From 13 crystals that contain barium, a crystal with a bulk modulus of 73.4 GPa, within 5.0 GPa, was sought. Each candidate was calculated individually with PBE in the unnamed code.

The volume per atom of each candidate, known from earlier calculations, is listed below.

| candidate | volume per atom (Å³) |
|---|---|
| Ba2MoGeO6 (P4/mmm) | 13.409 |
| Ba3ZrHf2O9 (P-3m1) | 14.957 |
| Ba2ZrNbO6 (P4/mmm) | 14.557 |
| BaTiO3 (cubic perovskite) | 12.986 |
| Ba3ZrNb2O9 (P-3m1) | 14.349 |
| BaSrTi2O6 (Fm-3m) | 12.605 |
| Ba3Zr2SnO9 (Cmmm) | 14.913 |
| BaClF (P4/nmm) | 23.981 |
| BaSrHfTiO6 (F-43m) | 13.548 |
| Ba2TiPbO6 (Fm-3m) | 14.525 |
| BaSrIn2O5 (Cc) | 16.788 |
| Ba2SrTi3O9 (P-3m1) | 12.727 |
| BaCaNCl (R3m) | 23.385 |

Candidates were selected using the trend found earlier for crystals that contain barium: a larger volume per atom mostly came with a lower bulk modulus.

Starting with BaSrTi2O6, we obtained 166.7 GPa. The next candidate, BaCaNCl, was chosen for its larger volume per atom of 23.385 Å³, because the previous value was too high. It gave 46.5 GPa. The value was below the target. A crystal with a smaller volume per atom, Ba3ZrHf2O9 at 14.957 Å³, was calculated next and yielded 153.3 GPa. The value was above the target. A crystal with a larger volume per atom, BaSrIn2O5 at 16.788 Å³, was calculated next and yielded 92.8 GPa. The search ended without a match. From the results obtained and the rule that guided the search, the volume per atom of the wanted crystal was expected to lie between 16.788 Å³ and 23.385 Å³, but none of the untried candidates fell in that range. The closest result was that of BaSrIn2O5, at 92.8 GPa.